## Determination of the strain along [100] under uniaxial stress at which Ba2ZrTiO6 (P4/mmm) attains a target mean nearest-neighbour distance

The aim was to find the strain along [100] under uniaxial stress for which the mean nearest-neighbour distance of Ba2ZrTiO6 (P4/mmm) equals 2.1771 Å to within 0.0009 Å. To this end, r2SCAN calculations were run with the unnamed code. Calculations can be performed only at the following settings: -2, -1, 0, +1 and +2 %.

The search was started at 0 %. The result was 2.1854 Å. So far the result is too high. It is known that stretching a crystal usually moves its atoms apart. Accordingly, −1 % is chosen as the next setting, and 2.1773 Å is obtained. This lies within the tolerance, and the search is ended.